The goal is a mean nearest-neighbour distance of 2.77 Å, within 0.03 Å. We test 15 crystals of three elements one by one, using LDA in Quantum ESPRESSO.

The known mean atomic masses of the candidates are as follows.

```
candidate         structure  mean atomic mass (u)
InCuAg2              P4/mmm                 98.53
ZrInAu2             Heusler                150.00
MgSiO3                 Pbcn                 20.08
B2SbN                 P-6m2                 39.35
Ga5InP4                 R3m                 58.73
YCuO3      cubic perovskite                 40.09
ZrHfN2                 R-3m                 74.43
Cd2HgF6                Immm                 59.93
ZnCd3S4               P-43m                 66.36
HfVSi2                 Pmmm                 71.40
LaTiSi2              Pmn2_1                 60.74
ZnCd2Te3              I-4m2                112.17
CuGeP2                I-42d                 49.53
YRu2P2               I4/mmm                 70.60
Be2TeSe               P-4m2                 56.15
```

The choice follows a trend from earlier results for crystals of three elements: where the mean atomic mass is higher, the mean nearest-neighbour distance is mostly larger.

The search begins with YCuO3, which gives 2.00 Å.

Below the target, the search moves to a higher mean atomic mass and takes InCuAg2 (98.53 u). This gives 2.77 Å.

This is the crystal sought. In total, two runs were made.